# Finding the right biaxial strain in the (001) plane for the mean nearest-neighbour distance of GaInCu2S4 (I-4)

Our aim was to tune the biaxial strain in the (001) plane until the mean nearest-neighbour distance of GaInCu2S4 (I-4) came within 0.0004 Å of 2.3419 Å. All runs were done in GPAW 26.7.0 with PBE. The runs were limited to -1.5, -1, -0.5 and 0 %, so no other settings were available to us.

We started at 0 % and got 2.3500 Å. Our current value is too high. From physics we expect that stretching a crystal usually moves its atoms apart. Following that, we chose −1 %, and it gave 2.3446 Å.

Following a straight line through the two latest points, the target should be at roughly −1.50 %. At −1.5 %, the closest setting available, we get 2.3420 Å. That lies within the tolerance of the target, so no more runs are needed.